**Setting the band gap of ZnS (zinc blende) by share of Zn replaced by Mg**

Calculations with PBEsol in VASP 6.6.1 were run to find the share of Zn replaced by Mg that brings the band gap of ZnS (zinc blende) to 2.855 eV, within 0.060 eV. Only the following settings are available for the runs: 0, 25, 50, 75 and 100 %.

The search begins at 0 %, which gives 2.090 eV. A value that is too low, from a first run at an extreme setting, leaves settings on one side only. Next in line was 50 %, which gave 2.550 eV. From a linear estimate through the last two runs, the target lies at about 83 %. The closest setting, 75 %, gives 2.864 eV. This lies within the tolerance, and the search ends here.